This section asks which biaxial strain in the (0001) plane gives Na2LiBr2Cl (P3m1) a band gap of 7.92 eV, within 0.01 eV. Each run is a GLLB-SC calculation in GPAW 26.7.0. Before these calculations, all structures were relaxed with PBE. Runs can be carried out at -3, -2, -1 and 0 % but not in between or beyond these settings.

A first calculation at -3 % yields 7.80 eV. Next came -2 %, which gave 7.87 eV. It was chosen because the first run, made at the outermost setting, had produced a value that was too low, leaving only the settings on one side. A linear estimate from the last two results puts the target near -1.3 %. We therefore run at -1 %, the closest available setting, and obtain 7.92 eV. This is close enough to the target of 7.92 eV, within the tolerance, and the search ends after three runs.